Exercise: at which pressure does the volume per atom of Na2O (antifluorite) reach 13.0 Å³, within 0.1 Å³? We answer this with calculations using rev-vdW-DF2 in CP2K. Calculations are available only at 0, 2.5, 5 and 7.5 GPa.

First, a run at 7.5 GPa. This gives 12.6 Å³. The value so far is too low. We know that pressure lowers the volume per atom. So the next setting is 2.5 GPa, on the side this points to. It gives 13.5 Å³. Fit a straight line to the last two points. The target falls at about 5.3 GPa. So the next run is at 5 GPa. It gives 13.0 Å³. That is within the tolerance, and no further run is needed.